Which of these 10 sheets that contain iodine has a density of states near the Fermi level of 0.85 states/eV per atom, to within 0.02 states/eV per atom? To find out, we calculate the density of states near the Fermi level for one candidate at a time, using rev-vdW-DF2 in VASP 6.6.1.

The table below lists the mean nearest-neighbour distance of each candidate, known from earlier calculations.

| candidate | form | mean nearest-neighbour distance (Å) |
|---|---|---|
| CoNiI4 | 2 layers | 2.6572 |
| FeCoPI | 2 layers | 2.2457 |
| Fe2AsI | 3 layers | 2.4821 |
| CoNiAsI | 2 layers | 2.3339 |
| TaInPI | 3 layers | 2.6188 |
| LiFeI4 | single layer | 2.7730 |
| FeCuI4 | single layer | 2.7286 |
| CrPI | parallel, P over a hollow | 2.5025 |
| FeI2 | parallel, I over I | 2.8022 |
| MoPI | 3 layers | 2.5649 |

Earlier calculations on sheets that contain iodine show a trend that guides our choice: crystals of this kind with a larger mean nearest-neighbour distance mostly have a higher density of states near the Fermi level. We start with FeCuI4, whose density of states near the Fermi level comes out as 1.03 states/eV per atom. The result is above the target. Moving to a smaller mean nearest-neighbour distance leads to MoPI, whose mean nearest-neighbour distance is 2.5649 Å. The calculation gives 0.41 states/eV per atom. The last two results define a straight line, and that line meets the target at a mean nearest-neighbour distance of about 2.6811 Å. Of the remaining candidates, CoNiI4, with 2.6572 Å, is the best match. It gives 0.69 states/eV per atom. Here the search stops without a result. If we follow the rule that guided it and look at the values gathered so far, the mean nearest-neighbour distance we are after should be between 2.6572 Å and 2.7286 Å. No untried candidate sits inside those bounds. Of all the crystals we computed in three runs, CoNiI4 came closest, with a value of 0.69 states/eV per atom.